Which of 8 films with (001) faces that contain indium has a density of states near the Fermi level of 0.430 states/eV per atom, within 0.010 states/eV per atom? You calculate the density of states near the Fermi level for one candidate at a time with PBEsol in Quantum ESPRESSO 7.5. We start from known values. The next table gives the mean nearest-neighbour distance of each candidate from earlier work.

```
candidate        crystal structure                     film  mean nearest-neighbour distance (Å)
Li2TiInO4(001)                   –   8 Å, In at the surface                                1.977
In(001)                          –   9 Å, In at the surface                                3.267
Al3In2(001)                      –  10 Å, In at the surface                                2.815
InCu2Ag2Sn(001)                  –  13 Å, In at the surface                                2.687
In4Au(001)                    Ccce                    9.6 Å                                2.773
InCu2Ag(001)                     –   9 Å, In at the surface                                2.566
InN(001)                 rock salt                    4.7 Å                                2.289
In2W11(001)                      –   8 Å, In at the surface                                2.592
```

Among films with (001) faces that contain indium, those with a larger mean nearest-neighbour distance mostly have a higher density of states near the Fermi level in earlier results, and this guides our choice.

The first candidate is InCu2Ag(001), and its density of states near the Fermi level comes out as 0.339 states/eV per atom. To raise the value, you take In4Au(001), with a larger mean nearest-neighbour distance (2.773 Å), and obtain 0.367 states/eV per atom. The last two points suggest, on a straight line, a mean nearest-neighbour distance of roughly 3.239 Å. Among the remaining crystals In(001) is closest, at 3.267 Å. Its result is 0.580 states/eV per atom. Joining the last two results by a straight line, you expect the target at a mean nearest-neighbour distance of about 2.919 Å. You pick Al3In2(001), at 2.815 Å, and get 0.424 states/eV per atom. The value is close enough to 0.430 states/eV per atom, so this crystal is the answer.